Searching crystals that contain yttrium for a given elastic constant C11

Task: among 11 crystals that contain yttrium, find one with an elastic constant C11 of 160.00 GPa, within 10.00 GPa. The elastic constant C11 is calculated one candidate at a time with PET-OMAD-S in UPET.

The formation energy of every candidate is known from earlier calculations and listed below.

| candidate | formation energy (eV/atom) |
|---|---|
| YSc4N5 (R-3m) | -2.0252 |
| Y6ScAlN8 (R-3m) | -1.7532 |
| Y2InN3 (I4/mmm) | -1.1881 |
| YPtSb (half-Heusler) | -1.2344 |
| YPtP (half-Heusler) | -1.0783 |
| Y6AlPbC2 (P4/mmm) | -0.5709 |
| Y6ScGaN8 (R-3m) | -1.6483 |
| KYAu10 (P6/mmm) | -0.2527 |
| YSc2InN4 (R3m) | -1.4423 |
| Y2InPdGe4 (P4/mmm) | -0.5715 |
| Y3Si2Cl (P-3m1) | -1.0345 |

For crystals that contain yttrium, a higher formation energy has mostly come with a lower elastic constant C11 in earlier results, and the choice uses this.

To begin, Y6AlPbC2 was calculated. It gives 181.33 GPa.

To bring the value down, the next candidate has a higher formation energy: KYAu10 (-0.2527 eV/atom). It returns 159.08 GPa.

That matches 160.00 GPa within the tolerance, so this is the crystal.